### Which of the crystals of space group R-3m that contain carbon has the desired density of states near the Fermi level?

The aim was to find, among 8 crystals of space group R-3m that contain carbon, a crystal whose density of states near the Fermi level is 0.15 states/eV per atom to within 0.01 states/eV per atom. Each candidate was calculated separately using optB88-vdW in VASP. For each candidate, the volume per atom from earlier calculations is as follows.

```
candidate  volume per atom (Å³)
Hf2CN                    12.112
TaNbC2                   11.384
Hf2BC                    13.290
ZrHfC2                   12.812
Hf2Ta3C5                 11.734
TaVC2                    10.222
HfAlC2                   11.323
HfTaC2                   11.832
```

For crystals of space group R-3m that contain carbon, previous results indicate that the volume per atom and the density of states near the Fermi level tend to move in opposite directions: where the volume per atom is larger, the density of states near the Fermi level is mostly lower. This informs the order of candidates. Starting with TaVC2, the result is 0.43 states/eV per atom. The value is too high. Moving to a larger volume per atom, the next candidate was Hf2CN, with 12.112 Å³, and it gave 0.23 states/eV per atom. A linear estimate from the last two points places the target near a volume per atom of 12.868 Å³. The closest remaining candidate is ZrHfC2, at 12.812 Å³, which yielded 0.15 states/eV per atom. This is the crystal in question, and the search ends after three runs.